The target is a lattice parameter a of 5.9006 Å for PbS (rock salt), with a tolerance of 0.0090 Å. The pressure is varied, and each setting is calculated with r2SCAN in GPAW 26.7.0. Only the values 0, 1.5, 3 and 6 GPa can be sampled in the calculations.

We start at 0 GPa. The result is 5.9673 Å. The last value was too high. It is known that pressure usually shortens the lattice parameters. This points to 3 GPa as the next setting. The run gave 5.8750 Å. From a straight line through the last two points, the target lies at about 2.2 GPa. The run at 1.5 GPa gives 5.9187 Å. The results for 1.5 GPa and 3 GPa lie on either side of the target of 5.9006 Å. These settings are neighbours. Neither is within the tolerance, so no setting fits. The nearest result is 5.9187 Å, from 1.5 GPa. Between the two, a straight line reaches the target at about 2.1 GPa.